The question here is at which biaxial strain in the (0001) plane the mean nearest-neighbour distance of TaMo3S8 (P-6m2) reaches 2.4058 Å, within 0.0005 Å. We answer it with r2SCAN+D3(BJ) calculations in the unnamed plane-wave code. We can run the calculation at -1.5, -1, -0.5 and 0 %, and at no other setting.

The first run, at 0 %, gives 2.4168 Å.

The result so far is too high, and stretching a crystal usually moves its atoms apart. On that basis the search continues with -1 %, which returns 2.4094 Å.

The last two points, joined by a straight line, suggest about -1.49 %. We take the nearest available setting, -1.5 %, which gives 2.4058 Å.

Since this is within the tolerance, we stop here.